The target is a net spin moment per atom of 0.19 μB, with a tolerance of 0.03 μB. There are 13 crystals of space group R3m to choose from. We calculate them one at a time, with PBEsol in GPAW. Earlier calculations give the volume per atom of each candidate. The table below lists these values.

```
candidate,volume per atom (Å³)
CdCoSe2,22.8
Fe2BiPO6,12.1
Co2NF,10.8
V2Mn3Ga2Co,11.7
CoAgBr2,24.0
CrCdSe2,25.5
NaTiBrN,15.8
MnAgBr2,24.4
FePO3,12.7
LaFeAs2O6,16.8
MnInCl3,24.5
KVSe2,22.9
TaMnB4,8.7
```

The volume per atom is a good guide here. For crystals of space group R3m, earlier results show that a larger volume per atom mostly means a larger net spin moment per atom. We choose candidates with this in mind. First we calculate V2Mn3Ga2Co. The result is 0.23 μB. This result is too high. So we pick a crystal with a smaller volume per atom. We choose Co2NF, whose volume per atom is 10.8 Å³. It gives 0.48 μB. This step did not help. The result for Co2NF went the wrong way. The volume per atom is only a rough guide. So we keep searching. Since the result exceeds the target, TaMnB4 follows, its volume per atom being smaller at 8.7 Å³. The result is 0.21 μB. So this crystal matches the target of 0.19 μB. We can stop the search now.